At which thickness of a film with (0001) faces does the electron affinity of SiO2 (P3_221) come to 4.61 eV, within 0.01 eV? This was answered with LDA calculations in GPAW. Structure relaxation had been done earlier with r2SCAN. Runs were possible only at 7.3, 9.1, 10.9 and 12.7 Å.

The search started at 12.7 Å, which gave 4.42 eV. Since the opening run sat at the edge of the available settings and came out too low, only one direction was left to search. 9.1 Å followed and returned 4.48 eV.

The value approached the target without reaching it, so 7.3 Å was tried next. It returned 4.61 eV. This was within the tolerance, and the search for 4.61 eV ended after three runs.